A transverse speed of sound to order: choosing from crystals of space group Immm

Using r2SCAN in the unnamed code, I searched 11 crystals of space group Immm for a transverse speed of sound of 3.3 km/s, within 0.1 km/s, one calculation at a time. Before choosing, it helps to look at the volume per atom of the candidates, which earlier calculations have already supplied. The table below gathers them.

```
candidate  volume per atom (Å³)
Al2Se3                   21.353
Li2PtO2                  10.442
Ni2Mo                    12.015
Sc4AlN5                  10.810
IrRu3O8                  10.444
Sc4InN5                  11.635
KAg2Cl3                  24.081
Sc2Se3                   24.507
In2Se3                   26.609
InAs                     22.969
Sc4GaN5                  11.021
```

Earlier results for crystals of space group Immm show that those with a larger volume per atom mostly have a lower transverse speed of sound, and I used this to guide my choice.

First up is KAg2Cl3, with a transverse speed of sound of 1.4 km/s.

Falling short of the target, I turned to a crystal with a smaller volume per atom, Ni2Mo at 12.015 Å³. It gives 3.2 km/s.

With this, the search is over: this crystal is the one I was after.